# Searching over the biaxial strain in the (100) plane for a target minimum direct gap in Ga2AsP (P-4m2)

The task is to find the biaxial strain in the (100) plane at which Ga2AsP (P-4m2) has a minimum direct gap of 0.794 eV, within 0.020 eV. The calculations are carried out with PBEsol in FLEUR. Before these calculations, all structures were relaxed using PBE. The runs are restricted to -1, 0, +1 and +2 %, and no other settings can be used.

The first run, at +2 %, gives 0.370 eV. At the extreme setting the value is too low. With no setting further out to try, the search has to continue on the opposite side, and 0 % is the next candidate. Its result is 0.739 eV. The direction was right but the step too short, so we continue to -1 %, which gives 0.797 eV. The target of 0.794 eV is met within the tolerance, and the search ends here. If we interpolate between the runs, exactly 0.794 eV corresponds to about -0.95 %.